This section looks for an elastic constant C44 of 114 GPa among 11 crystals of two elements, with a tolerance of 6 GPa. Calculations use LDA in the unnamed plane-wave code and are done one by one.

Earlier calculations give the volume per atom for each candidate. These values are listed below.

| candidate | structure | volume per atom (Å³) |
|---|---|---|
| Cu4Pt | R-3m | 11.939 |
| MnPt | CsCl type | 14.057 |
| MoSi2 | P6_222 | 13.014 |
| VPt3 | Cu3Au type | 14.186 |
| CoPt7 | Fm-3m | 14.308 |
| CO2 | P4_12_12 | 7.266 |
| TlAg | P4/mmm | 20.686 |
| Si11C | R3 | 17.641 |
| BN | P-6m2 | 8.657 |
| YRh | CsCl type | 18.800 |
| CdO | wurtzite | 15.471 |

Among crystals of two elements, earlier results link a larger volume per atom to a lower elastic constant C44 in most cases. We use this to choose. We start with Si11C, which gives 54 GPa. To bring the value up, a crystal with a smaller volume per atom is chosen. This is VPt3 (14.186 Å³), which gives 162 GPa. A linear estimate from the last two results gives a volume per atom of about 15.722 Å³. The closest remaining candidate is CdO (15.471 Å³), which gives 18 GPa. Drawing a straight line through the last two results gives a volume per atom near 14.614 Å³. Next is CoPt7, with 14.308 Å³. It gives 113 GPa. This crystal matches the target. No further candidates are needed.